### Searching crystals of three elements for a target mean nearest-neighbour distance

This search asks which of 8 crystals of three elements has a mean nearest-neighbour distance of 2.4420 Å to within 0.0200 Å. Candidates are calculated one by one with revPBE, using VASP 6.6.1.

Each candidate's mean atomic mass is available in advance, as listed below.

```
candidate     structure  mean atomic mass (u)
GeSnO4               C2                  42.6
ZrTaCu2            P4mm                  99.8
YZrHf2             Pmm2                 134.3
InBP2              P3m1                  46.9
Ta2SiC             R-3m                 100.5
PtMoSi     half-Heusler                 106.4
PdMoSi     half-Heusler                  76.8
NiMoSi     half-Heusler                  60.9
```

Earlier results for crystals of three elements show that those with a higher mean atomic mass mostly have a larger mean nearest-neighbour distance. This guides the choice of candidates. First we calculate YZrHf2 and obtain 3.2055 Å. This is too high, so we go to a crystal with a lower mean atomic mass: NiMoSi, whose mean atomic mass is 60.9 u. It gives 2.4358 Å. The search ends here, since this crystal is the one sought.